We search for the biaxial strain in the (001) plane that brings the maximum atomic spin moment of Ba2NbRuO6 (P4/mmm) to 1.005 μB within 0.006 μB, using PBE in VASP. We can run calculations only at 0, +1, +2 and +3 %.

Starting at 0 %, the result is 0.888 μB. Because the first run sits at an end of the range and falls short, the search continues on the one remaining side. Setting +2 % follows and yields 0.988 μB. We need to go further in the same direction and run +3 %, which returns 1.003 μB. This is close enough to 1.005 μB to meet the tolerance, so no further runs follow.

The table below lists every run described above, in the order we made them.

<table>
<tr><th>strain (%)</th><th>max. spin moment of an atom (μB)</th></tr>
<tr><td>0</td><td>0.888</td></tr>
<tr><td>2</td><td>0.988</td></tr>
<tr><td>3</td><td>1.003</td></tr>
</table>